**Adjusting pressure to reach a target band gap in RbPbCl3 (cubic perovskite)**

The aim of this series is to determine at which pressure the band gap of RbPbCl3 (cubic perovskite) reaches 1.92 eV, within 0.01 eV. Calculations with vdW-DF2 in SIESTA 5.4.2 are used to answer this. Before the present calculations, r2SCAN had been used to relax the crystal structures. The available settings are limited to 0, 0.5, 1 and 2 GPa, and calculations at intermediate values are not possible.

The initial run was made at 0 GPa and produced 2.20 eV. The first run used the setting at one end of the range, and its value came out too high. That leaves only the settings on one side, so 1 GPa is tried next. It gives 2.06 eV. A linear estimate from the last two results places the target at about 2.00 GPa. The run was made at 2 GPa, the closest setting available, and yielded 1.92 eV. The search is therefore complete, having required three runs in total.